Among 10 crystals of space group P3m1, a crystal is sought whose band gap lies within 0.040 eV of 0.727 eV. The band gap is obtained candidate by candidate from LDA calculations in FLEUR MaX-R8.1. Structural relaxation had been carried out in advance with PBEsol, and the resulting geometries were used as given.

For all candidates the mean atomic mass is available in advance. The values are as follows.

```
candidate   mean atomic mass (u)
Ca4SbAsSe                  62.28
Cd4Pb2SeS5                 91.94
Zr2Ta                     121.13
ZrCr2MoN4                  43.40
InAuPdGe                  122.71
Si3SnC4                    31.38
InAgSe2                    95.16
SrAlGeH                    47.06
Zn3HgS4                    65.62
MgZn3O4                    35.56
```

Earlier results for crystals of space group P3m1 show that those with a higher mean atomic mass mostly have a smaller band gap, and this guides the choice of candidates. The search started from MgZn3O4, for which the calculated band gap is 1.157 eV. Since the value exceeds the target, the next candidate was chosen with a higher mean atomic mass. This is Zn3HgS4, at 65.62 u, and the result was 0.715 eV. This crystal meets the requirement, and the search is accordingly closed.